Which of 12 crystals that contain titanium has an elastic constant C44 of 40 GPa, within 5 GPa? The elastic constant C44 is calculated with PBEsol in the unnamed plane-wave code, one candidate at a time.

For each candidate, the formation energy from earlier calculations is as follows:

```
candidate,structure,formation energy (eV/atom)
TiTaGe2,P4mm,-0.3683
Ti2Al5Ru,P4/mmm,-0.3470
ZrTi5O6,P-62m,-2.7029
TiVMo2N4,P3m1,-1.0259
TiCu4Ag,F-43m,-0.0582
TiCuRu2,P4/mmm,-0.1738
TiZnCuAgS4,I-4,-0.7220
TiMoGe,P3m1,-0.0506
TiAlCoCu,P4mm,-0.3727
Ti3Ta3Al2C4,P-3m1,-0.7864
TiNbCN,P4mm,-1.1867
Ti2TaW,Heusler,0.0936
```

Within crystals that contain titanium, earlier results indicate that the elastic constant C44 is mostly lower where the formation energy is higher. This guides which candidate comes next.

The first run, on TiNbCN, yields 159 GPa. The value exceeds the target, which points to a higher formation energy. Ti2TaW, with 0.0936 eV/atom, gives 43 GPa. That matches the target of 40 GPa, so this is the crystal sought. The search ends after two runs.